### Finding a crystal with a wanted surface energy among films with (110) faces

Among 11 films with (110) faces, we want one with a surface energy of 0.72 J/m², accepting a deviation of up to 0.06 J/m². The candidates are run one by one with PET-MAD-S 1.6+D3(BJ) in UPET. Previous calculations supply the mean nearest-neighbour distance of each candidate. They are summarised in the following table.

| candidate | crystal structure | film | mean nearest-neighbour distance (Å) |
|---|---|---|---|
| LiI(110) | rock salt | 8.4 Å | 2.773 |
| CuInS2(110) | I-42d | 5.9 Å | 2.280 |
| InN(110) | zinc blende | 7.1 Å | 2.098 |
| Sc2InN3(110) | I4/mmm | 6.7 Å | 2.216 |
| InSb(110) | zinc blende | 6.9 Å | 2.811 |
| CdSnAs2(110) | I-42d | 6.5 Å | 2.590 |
| NbP(110) | I4_1md | 4.7 Å | 2.490 |
| InAlN2(110) | I-42d | 8.3 Å | 1.908 |
| Ba2MgSO6(110) | Fm-3m | 11.0 Å | 1.934 |
| InCuSe2(110) | I-42d | 8.3 Å | 2.411 |
| Mg2Ge(110) | antifluorite | 13.5 Å | 2.708 |

A useful guide comes from earlier results for films with (110) faces: where the mean nearest-neighbour distance is larger, the surface energy is mostly lower. A first run for Sc2InN3(110) yields 1.50 J/m². The target lies lower, so we went to a crystal with a larger mean nearest-neighbour distance: CdSnAs2(110), at 2.590 Å, which gives 0.72 J/m². This crystal meets the target within the tolerance, so no further candidates were needed after two runs.